**Finding the biaxial strain in the (001) plane that gives Ag3Sn (Pmmn) a chosen volume per atom**

We want to find the biaxial strain in the (001) plane at which Ag3Sn (Pmmn) has a volume per atom of 17.936 Å³, give or take 0.030 Å³. To do so, we run calculations with PBEsol in VASP 6.6.1. It helps to keep in mind that the calculations cover just -1.6, -0.8, 0, +0.8 and +1.6 %, and nothing beyond these settings.

At 0 %, the starting point, the result is 18.160 Å³. It is known that stretching a crystal usually gives it more volume. Because the result obtained so far is too high, the next run uses -1.6 %, and it yields 17.924 Å³. This result is within the tolerance, which brings the search to an end.